We search 10 crystals that contain aluminium for a minimum direct gap of 1.3 eV, within 0.1 eV. Candidates are calculated one by one with PBEsol+D3(BJ) in GPAW. All crystal structures had been relaxed with PBEsol before these calculations.

The mean atomic mass of every candidate is known in advance. It is listed below.

```
candidate,structure,mean atomic mass (u)
AlGa2N3,P3m1,34.74
Al2AsP,Pmn2_1,39.96
Al2InSb2As,P3m1,81.20
Al2Ga2SbAs3,Pm,67.49
Al2GaInO6,Cm,33.45
GaAlP2,P-4m2,39.66
AlGa2As3,P3m1,65.20
Al2Ga2As3P,Pm,56.14
AlInHgTe4,I-4,121.83
Al2GaSb2As,Imm2,73.69
```

Earlier results for crystals that contain aluminium link the two properties: a higher mean atomic mass usually means a smaller minimum direct gap. We use this to choose. First comes AlGa2As3, with a result of 0.7 eV. The result falls short of the target, so a lower mean atomic mass is needed. Al2AsP has 39.96 u and gives 1.5 eV. The result exceeds the target, so a higher mean atomic mass is needed. Al2Ga2As3P has 56.14 u and gives 1.3 eV. So this crystal is the one. The search took three runs.